For BN (Fmm2), we want a uniaxial stress of -1.3 GPa (within 0.1 GPa) and ask which strain along [010] under uniaxial stress gives it. Calculations with vdW-DF-cx in SIESTA were used to find out. The runs were limited to -2, -1, +1 and +2 %, so no other settings were available to us.

The run at +1 % comes out at 0.6 GPa. Since more stretching needs more tensile stress and our value was too high, it made sense to try -2 % next. That run gave -1.3 GPa. This meets the target of -1.3 GPa within the tolerance, which ends the search.